## Search among crystals that contain aluminium for a specified band gap

The aim is to identify, among 9 crystals that contain aluminium, one whose band gap equals 0.28 eV within 0.06 eV. Each candidate is calculated separately in GPAW 26.7.0 using r2SCAN.

Earlier calculations provide the formation energy for every candidate, as given in the following table.

```
candidate,structure,formation energy (eV/atom)
AlGaIn2Sb4,I-42m,-0.246
Al8Cu3Ru,C222,-0.227
Sc3Al2InN6,Pmm2,-1.426
AlIn5SbAs5,Pm,-0.393
SrZrAl8,C2/m,-0.157
Y2Sc4Al3InN10,C2/m,-1.544
YScAlN3,C2/m,-1.667
Al3InSb4,P-43m,-0.265
Al4B4SbAsP6,Imm2,-0.192
```

The search is guided by earlier results for crystals that contain aluminium: in these, a higher formation energy is mostly accompanied by a smaller band gap.

YScAlN3 is taken as the starting candidate, and its band gap is found to be 0.77 eV. With the value too high, Sc3Al2InN6 is chosen next for its higher formation energy of −1.426 eV/atom. The calculation returns 1.44 eV. Contrary to expectation, Sc3Al2InN6 gives a value further from the target. The formation energy is evidently not the only factor, and the search proceeds. With the value too high, Al4B4SbAsP6 is chosen next for its higher formation energy of −0.192 eV/atom. The calculation returns 0.25 eV. The result is within the tolerance, and the search ends with this crystal.